**The pressure at which LiZnP (half-Heusler) reaches a given volume per atom**

Target: a volume per atom of 14.340 Å³ for LiZnP (half-Heusler), within 0.090 Å³. Variable: pressure. Method: r2SCAN in VASP. The calculations can be done at 0, 3, 6, 9 and 12 GPa and at no other setting.

The search begins at 0 GPa, with a result of 15.454 Å³.
Because pressure lowers the volume per atom and the current value is too high, the next setting to try is 6 GPa. This yields 14.348 Å³.
That meets the tolerance, and the search stops after two runs.